Which of 11 crystals that contain cadmium has a minimum direct gap of 1.729 eV, within 0.100 eV? The minimum direct gap is calculated for one candidate at a time, with LAK in VASP. The structures were relaxed beforehand with PBEsol, a different method.

The table lists the known mean atomic mass of each candidate:

```
candidate,structure,mean atomic mass (u)
Cd2SeS,R3m,84.0
Mg6Cd2SeS7,Cm,42.1
Be3CdTe4,Cm,81.2
CdPb3Te4,R-3m,155.6
Mg2CdS3,I-4m2,42.9
CdPbSe2,P-4m2,119.4
ZnCdO2,P-4m2,52.4
CdO,rock salt,64.2
Mg3Cd4Te6Se,Cm,97.7
Zn3Cd3Se5S,P3m1,80.0
HgCdSe2,P3m1,117.7
```

The choice is guided by earlier results. In crystals that contain cadmium, a higher mean atomic mass mostly comes with a smaller minimum direct gap.

1. For CdPbSe2, the first candidate, the calculation gives 1.585 eV.
2. The value is below the target. Next is HgCdSe2, with a lower mean atomic mass of 117.7 u. It gives 0.379 eV.
3. HgCdSe2 did not follow the trend. Its result lies further from the target. Clearly mean atomic mass is only part of the picture. The search goes on. Since the value is too low, the next candidate should have a lower mean atomic mass. We take CdO (64.2 u) and find 1.738 eV.

The result matches 1.729 eV within the tolerance. The search among the crystals stops here.